We sought to identify which of 10 films that contain aluminium has an ionisation energy of 5.849 eV, to within 0.030 eV, by calculating the ionisation energy of one candidate at a time with PBE+D3 in CP2K 2026.2. All calculations were carried out on structures relaxed beforehand with PBEsol.

Values of band gap for each candidate, taken from earlier calculations, are listed below.

```
candidate	crystal structure	film	band gap (eV)
AlGaInAs3(010)	Imm2	8.2 Å	1.00
Al2SbAs(11-20)	P3m1	4.2 Å	1.69
AlGaAsN(11-20)	R3m	3.6 Å	2.23
Al2PN(11-20)	R3m	5.2 Å	0.85
GaAlN2(010)	Cm	4.7 Å	1.70
AlN(110)	–	9 Å, Al at the surface	1.10
Al2InP3(11-20)	P3m1	5.9 Å	0.56
LiAlO2(001)	P4_12_12	9.4 Å	3.86
Al2Ga3P5(11-20)	R3m	7.7 Å	1.28
Al5GaN6(10-10)	P31m	9.4 Å	2.84
```

In previous work on films that contain aluminium, crystals with a larger band gap were found for the most part to have a higher ionisation energy. This observation informed the order in which candidates were examined. The initial candidate was Al2PN(11-20), whose ionisation energy came out at 5.225 eV. The result lies below the target. The next candidate, AlGaAsN(11-20), has a larger band gap (2.23 eV) and gave 5.648 eV. A straight line through the last two results places the target at a band gap of about 2.89 eV. Of the remaining candidates, Al5GaN6(10-10) (2.84 eV) comes closest, and it gave 5.870 eV. This crystal thus satisfies the target of 5.849 eV and concludes the search.